Which of 10 crystals that contain oxygen has a Debye temperature of 464 K, within 8 K? The Debye temperature is calculated with PET-OMAD-S in UPET, one candidate at a time.

Each candidate is listed below with its known mean atomic mass.

| candidate | structure | mean atomic mass (u) |
|---|---|---|
| CdTiO3 | R-3 | 42 |
| Nb2SbAsO10 | Pm | 39 |
| Si2P2O | Cmc2_1 | 27 |
| Na2MoSiO6 | R-3 | 27 |
| KYO2 | R-3m | 40 |
| Al2O3 | Cmc2_1 | 20 |
| Zr3TiO8 | C222 | 37 |
| Sr2VInO6 | P4/mmm | 44 |
| ScNbO4 | P2/c | 34 |
| TiCd2SnO6 | R3 | 49 |

For crystals that contain oxygen, a higher mean atomic mass mostly goes with a lower Debye temperature. The search uses this trend to pick candidates. The first candidate is CdTiO3. Its Debye temperature comes out at 427 K. Too low. The next candidate should have a lower mean atomic mass. KYO2, at 40 u, gives 462 K. The crystal matches the target within the tolerance. The search ends.